In-plane stress of BaHfN2 (R3m) as a function of biaxial strain in the (0001) plane

This part of the data set records a search for the biaxial strain in the (0001) plane that brings the in-plane stress of BaHfN2 (R3m) to 4.1 GPa, to within 0.5 GPa, using calculations with PBEsol in VASP. Calculations in this data set can be run only at -2.4, -1.2, +1.2 and +2.4 %, and no intermediate settings are available.

The search begins at −2.4 %, where the result is −5.2 GPa.
The value so far was too low, and since more stretching needs more tensile stress, the search moved to +1.2 %, which gave 2.2 GPa.
From a straight line through the previous two points, the target should lie at about +2.1 %. The run at +2.4 %, the closest setting available, returns 4.2 GPa.
With this the search was complete, since the result is within the tolerance.